Matching a desired band gap within a set of crystals that contain arsenic

Which of 12 crystals that contain arsenic has a band gap of 0.706 eV, within 0.070 eV? To find out, we calculate the band gap of one candidate after another with PBE0@PBE in GPAW. Structural relaxation had been done separately, with PBE, prior to the calculations reported here.

Each candidate's mean atomic mass, which is known beforehand, is given below.

| candidate | structure | mean atomic mass (u) |
|---|---|---|
| Al8AsP7 | Pmm2 | 31.7 |
| Al5GaInAs7 | Cm | 60.3 |
| AlAsO3 | R3m | 30.0 |
| Al4SbAs3 | P-43m | 56.8 |
| In4AsP3 | P-43m | 78.4 |
| AgAsO3 | C2/c | 46.2 |
| AlBAsN | P3m1 | 31.7 |
| Y4AsClO4 | P2/m | 53.0 |
| Pb4AsTe2Br | P-1 | 154.9 |
| K2Sn2SbAs | P3m1 | 85.4 |
| Al2SbAs | R3m | 62.7 |
| Al12Sb3As8P | Cm | 55.0 |

The choice of candidates is guided by earlier results for crystals that contain arsenic, in which a higher mean atomic mass mostly came with a smaller band gap. The first candidate is Al8AsP7, and its band gap comes out as 2.868 eV. This is too high, so a crystal with a higher mean atomic mass is next: K2Sn2SbAs, whose mean atomic mass is 85.4 u. It gives 0.735 eV. This crystal therefore meets the requirement, which completes the search.